# Finding the biaxial strain in the (001) plane at which Pb8SeS7 (P2/m) reaches a set mean nearest-neighbour distance

The aim is to find the biaxial strain in the (001) plane at which Pb8SeS7 (P2/m) has a mean nearest-neighbour distance of 2.9827 Å, to within 0.0020 Å. The runs use r2SCAN in VASP. The settings available for the runs are -1.5, -0.75, 0, +0.75 and +1.5 %, and no others.

The first run, at 0 %, gives 2.9897 Å.

Because stretching a crystal usually moves its atoms apart and the current value is too high, the next setting to try is -0.75 %. This yields 2.9821 Å.

This is within the tolerance, so the search ends here.

Interpolated between the results, the setting for exactly 2.9827 Å is about -0.691 %.